At which share of In replaced by Ga does the band gap of In2AsP (P-4m2) reach 0.314 eV, within 0.040 eV? Runs with PBE in the unnamed code answer this. The available settings are 0, 50, 75 and 100 %. No other setting can be run.

First, 100 %: the run gives 0.809 eV. The first run used the setting at one end of the range, and its result was too high. Only settings on one side remain, so the next run used 75 %, which gave 0.440 eV. Still short of the target in the right direction, the search continues at 50 %. It gives 0.301 eV. That result is within the tolerance, and the search stops after three runs.